Using UPET at the PET-OMat-S level, we search for the pressure at which the lattice parameter a of Ga (Cmce) equals 4.5560 Å within 0.0100 Å. In the present work, only the settings 0, 2, 4 and 8 GPa were accessible to calculation.

At 2 GPa, the first result is 4.4829 Å. The current value is too low. As pressure usually shortens the lattice parameters, the appropriate next setting is 0 GPa, for which the calculation returned 4.5552 Å. This falls within the tolerance, and the search is accordingly concluded.